We looked for a crystal with a band gap of 1.0 eV, within 0.1 eV, among 11 crystals of space group Cm. Each candidate was calculated in turn with LDA in GPAW. All structures used here had first been relaxed with r2SCAN.

Before the search, the mean atomic mass of every candidate was available. These values are listed in the table that follows.

```json
[
  {"candidate": "GaInH6N2F6", "mean atomic mass (u)": 20.79},
  {"candidate": "Mg2SiSnO6", "mean atomic mass (u)": 29.14},
  {"candidate": "In4Cu5Sn", "mean atomic mass (u)": 89.57},
  {"candidate": "GaIn3P4", "mean atomic mass (u)": 67.26},
  {"candidate": "ScGaIn2N4", "mean atomic mass (u)": 50.04},
  {"candidate": "GaInAs2", "mean atomic mass (u)": 83.60},
  {"candidate": "Si7Ge4C", "mean atomic mass (u)": 41.59},
  {"candidate": "Pb2TeSe", "mean atomic mass (u)": 155.24},
  {"candidate": "Ga3AsP2", "mean atomic mass (u)": 57.67},
  {"candidate": "In3SbAs2", "mean atomic mass (u)": 102.68},
  {"candidate": "Sn8Pb2Te5Se5", "mean atomic mass (u)": 119.85}
]
```

The selection was guided by earlier results for crystals of space group Cm, in which the band gap was mostly smaller where the mean atomic mass was higher.

The first candidate was In3SbAs2, whose band gap came out at 0.0 eV.

The value lay below the target. The next candidate therefore had a lower mean atomic mass: GaIn3P4, with 67.26 u, which gave 0.4 eV.

Too low a value led to ScGaIn2N4, whose mean atomic mass of 50.04 u was lower. The calculation gave 1.0 eV.

This crystal was therefore the one sought, and the search ended after three runs.